Target: maximum atomic spin moment of 3.72 μB, tolerance 0.10 μB, among 11 crystals of space group P-43m. Maximum atomic spin moment is computed per candidate, using PBEsol in VASP.

For each candidate, mean nearest-neighbour distance is already known from earlier calculations:

| candidate | mean nearest-neighbour distance (Å) |
|---|---|
| VZn4N4 | 1.99 |
| Ti4HF7 | 2.17 |
| MnBe3Se4 | 2.28 |
| Rb4MoS4 | 2.75 |
| Pr3BePS4 | 2.41 |
| Li3CrS4 | 2.23 |
| GdY3Ni4Sb4 | 2.72 |
| MnCoS | 2.30 |
| Fe4N | 1.76 |
| MnAgPtPb | 2.78 |
| MnPtSb | 2.64 |

Guide for the selection: in earlier results for crystals of space group P-43m, mean nearest-neighbour distances and maximum atomic spin moments mostly rise together. The first crystal calculated is Pr3BePS4, with a maximum atomic spin moment of 1.92 μB. The result is below target, so GdY3Ni4Sb4, with a larger mean nearest-neighbour distance of 2.72 Å, is next. It gives 6.81 μB. Linear estimate: mean nearest-neighbour distance near 2.52 Å. MnPtSb, at 2.64 Å, is nearest among those left and gives 3.78 μB. Target met. This crystal ends the search after three runs.